## Finding the biaxial strain in the (0001) plane that gives Fe2Co4SiPb (R-3m) the wanted strain normal to the plane

We want to find the biaxial strain in the (0001) plane at which Fe2Co4SiPb (R-3m) has a strain normal to the plane of -0.6 %, within 0.1 %. The runs are done with PET-OMat-S in UPET 0.3.1. Keep in mind that calculations are available only at -1, -0.5, +0.5 and +1 %, so the answer has to be one of these settings.

The first run, at +1 %, gives -1.1 %. So far the result is too low. Recall that a crystal that is stretched in a plane usually gets thinner across it. Following that, we try -0.5 % next and obtain 0.6 %. The linear estimate through the last two runs is about +0.56 %. At +0.5 %, the nearest setting available, the result is -0.6 %. The answer is +0.5 %: the result there, -0.6 %, meets the target. In total, three runs were needed.